## Finding the pressure that gives MoB2 (P6/mmm) its desired basal-plane product of resistivity and mean free path

At which pressure does the basal-plane product of resistivity and mean free path of MoB2 (P6/mmm) reach 5.52 ×10⁻¹⁶ Ω m², within 0.01 ×10⁻¹⁶ Ω m²? Calculations with PBEsol in VASP are used to answer this question. Within this study, a crystal can be computed at 0, 4, 8, 12 and 16 GPa only.

An initial run is made at 0 GPa, and it gives 5.55 ×10⁻¹⁶ Ω m². Since the first run already used an extreme setting and its result came out too high, there was no choice about the direction of the next step. That step was 8 GPa, with a result of 5.46 ×10⁻¹⁶ Ω m². A linear estimate from the two most recent results points to roughly 2.7 GPa. The closest setting that can be used is 4 GPa, and it yields 5.51 ×10⁻¹⁶ Ω m². That is close enough to the target of 5.52 ×10⁻¹⁶ Ω m², so the search stops after three runs.